You wanted to know which of the 14 crystals of four elements has a formation energy of −0.446 eV/atom, within 0.100 eV/atom. Since the formation energy has to be calculated for one candidate at a time, I ran them one after another with r2SCAN in VASP 6.6.1.

The table below lists the mean nearest-neighbour distance of each candidate, taken from earlier calculations.

<table>
<tr><th>candidate</th><th>mean nearest-neighbour distance (Å)</th></tr>
<tr><td>GaIn2B2P5 (R3m)</td><td>2.17</td></tr>
<tr><td>HfNbPb2O6 (P4/mmm)</td><td>2.20</td></tr>
<tr><td>Nb2Ru3MoSi3 (Amm2)</td><td>2.50</td></tr>
<tr><td>GaCdPd10As2 (Pmmm)</td><td>2.57</td></tr>
<tr><td>Ti3Al2Ni2Cu3 (Amm2)</td><td>2.59</td></tr>
<tr><td>Mg2TiSiO6 (R3)</td><td>1.85</td></tr>
<tr><td>Ti4V2CN (P-3m1)</td><td>2.27</td></tr>
<tr><td>GeSn4Te3S2 (I4mm)</td><td>2.80</td></tr>
<tr><td>Al2FeRuO6 (C2/m)</td><td>1.88</td></tr>
<tr><td>Ti3ZnCdO8 (R3m)</td><td>1.97</td></tr>
<tr><td>Ba2AgSbO6 (I4/m)</td><td>2.16</td></tr>
<tr><td>TaNb3Al4O16 (Immm)</td><td>1.94</td></tr>
<tr><td>Sb2TeSeS (Cc)</td><td>2.59</td></tr>
<tr><td>Na3LiZn2S4 (Imm2)</td><td>2.47</td></tr>
</table>

The choice was guided by earlier results for crystals of four elements, where those with a larger mean nearest-neighbour distance mostly also have a higher formation energy.

1. The search began with Ti4V2CN, at −0.663 eV/atom.
2. To bring the value up, the next candidate needed a larger mean nearest-neighbour distance, so I took Na3LiZn2S4 (2.47 Å), which gave −1.117 eV/atom.
3. Against expectation, the value for Na3LiZn2S4 drifted away from the target, a sign that the mean nearest-neighbour distance is not all that matters. I went on searching. Being too low, the result pointed to a crystal with a larger mean nearest-neighbour distance. That was Ti3Al2Ni2Cu3, at 2.59 Å, with a result of −0.220 eV/atom.
4. On a straight line through the previous two points the target falls at a mean nearest-neighbour distance of about 2.56 Å. Taking the nearest candidate left, GaCdPd10As2 (2.57 Å), gave −0.465 eV/atom.

That makes this crystal the one being looked for, and the search stops here.